Let's find the pressure at which the band gap of Sc2SiGeO7 (Cm) hits 4.37 eV, within 0.02 eV. We use GPAW 26.7.0 with LDA for each run. The geometry of each crystal comes from an earlier relaxation with PBE. The settings we can run are 0, 4, 8 and 12 GPa, and those are the only ones available to us.

At 0 GPa, our first calculation comes out at 4.23 eV. Since the first run sat at one end of the range and its value was already too low, there is only one direction left to go. So we move to 8 GPa, which gives 4.51 eV. If we draw a straight line through the last two points, it hits the target near 4.0 GPa. So we run at 4 GPa, the closest available setting, and get 4.37 eV. This one is on target: 4 GPa gives 4.37 eV. In all, we needed three runs.